Searching crystals of space group R3m for a given minimum direct gap

We have 10 crystals of space group R3m, and we want the one whose minimum direct gap comes to 2.49 eV, give or take 0.09 eV. Each candidate gets its own PBEsol calculation in Quantum ESPRESSO. We start from what earlier calculations tell us about the formation energy of each candidate:

```
candidate     formation energy (eV/atom)
Ge4Sn3Te3Se4                       -0.25
Al2Ga2SbAs3                        -0.29
GePbSeS                            -0.38
LiCd5O3F5                          -1.71
Si11Ge3                             0.01
BaMgTi2O6                          -2.97
Cd2SeS                             -0.58
Y2ScAl2N5                          -1.38
NaSbSeO                            -0.88
MgHgSe2                            -0.69
```

Earlier results give a useful rule for crystals of space group R3m: where the formation energy is higher, the minimum direct gap is mostly smaller. We let this guide the choice. First up is Cd2SeS, with a minimum direct gap of 0.57 eV. With the value below the target, BaMgTi2O6 is tried next for its lower formation energy of -2.97 eV/atom. The result is 2.56 eV. That settles it: this is the crystal we were looking for, found after two runs.